Share of Te replaced by Se as a control on the lattice parameter a of ZrTe (NiAs type)

The task: find the share of Te replaced by Se at which ZrTe (NiAs type) has a lattice parameter a of 3.6859 Å, within 0.0100 Å. We calculate with BEEF-vdW in VASP 6.6.1. Runs are available at 0, 33.3, 50, 83.3 and 100 % and at no other setting, so the answer must be one of these.

We begin at 83.3 %, which gives 3.5687 Å. That is too low, and one run does not show which way to go, so we try 50 %. It gives 3.6510 Å. A linear estimate from the last two runs points to about 36 %. We run at 33.3 %, the closest setting we have, and get 3.6921 Å. The result matches 3.6859 Å within the tolerance, which ends the search.